Finding a match for a given minimum direct gap in crystals of space group C2

Which of these 11 crystals of space group C2 has a minimum direct gap of 7.1 eV, within 0.2 eV? We calculate the minimum direct gap one candidate at a time, using HSE06@PBE in GPAW. Before these calculations, the structures were relaxed with LDA. The table lists the known mean atomic mass of each candidate.

```
candidate  mean atomic mass (u)
Si2GeO6                   24.98
Au4S3O3                   93.21
Mg5CdTe6                  83.29
CdHg5Te6                 156.75
TaGaO4                    52.44
Si2CO6                    18.24
SiGeSe2S2                 53.80
Si2SnO6                   30.10
LaYNb2O8                  45.13
Li2TaNbO6                 38.37
Si3Ge3N8                  29.59
```

For crystals of space group C2, earlier results show a trend: those with a higher mean atomic mass mostly have a smaller minimum direct gap. The search uses this.

Run 1 is Si2CO6. The minimum direct gap comes out at 8.6 eV.

Too high. Next is a crystal with a higher mean atomic mass: LaYNb2O8, at 45.13 u. It gives 5.7 eV.

Linear estimate from the last two results: mean atomic mass near 32.15 u. Closest remaining candidate: Si2SnO6, at 30.10 u. Result: 5.6 eV.

The result for Si2SnO6 moved away from the target, against the rule of thumb. The mean atomic mass does not decide alone. The search continues. Falling short of the target, I turned to a crystal with a lower mean atomic mass, Si2GeO6 at 24.98 u. It gives 7.0 eV.

The target was 7.1 eV. This crystal meets it, so the search stops.